Target volume per atom of WMoN2 (P-3m1) and the corresponding biaxial strain in the (0001) plane

For WMoN2 (P-3m1), the biaxial strain in the (0001) plane that brings the volume per atom to 9.855 Å³ within 0.010 Å³ was sought through calculations with PBEsol in Quantum ESPRESSO. Results can be obtained at -1, -0.5, 0, +0.5 and +1 %, and at no other settings.

The first run, at −1 %, gave 9.725 Å³. Because stretching a crystal usually gives it more volume, a value that is too low indicates on which side the next setting should lie. Accordingly, −0.5 % was tried, with a result of 9.791 Å³. A linear estimate from the last two runs places the target near −0.02 %. The run was made at 0 %, the closest setting available, and gave 9.859 Å³. The value agrees with the target of 9.855 Å³ within the tolerance, and the search was therefore stopped after three runs.

In the following table, each run is listed in the order of its execution.

```
strain (%)  volume per atom (Å³)
−1                         9.725
−0.5                       9.791
0                          9.859
```